**Adjustment of strain along [1-100] under uniaxial stress to obtain a given transverse strain in FeNi2Pt (P-6m2)**

At which strain along [1-100] under uniaxial stress does the transverse strain of FeNi2Pt (P-6m2) come to 0.4 %, within a tolerance of 0.1 %? This is established through calculations with MACE-MPA-0 using MACE 0.3.16. Results can be obtained at -2.4, -1.2, +1.2 and +2.4 %, and at no other settings.

An initial calculation at -2.4 % yields 0.9 %. The result so far is too high. The relation that a crystal that is stretched in one direction usually shrinks across it determines the side on which the search continues, and the calculation at -1.2 % yields 0.4 %. The result is therefore close enough to the target of 0.4 %, and the search ends after two runs.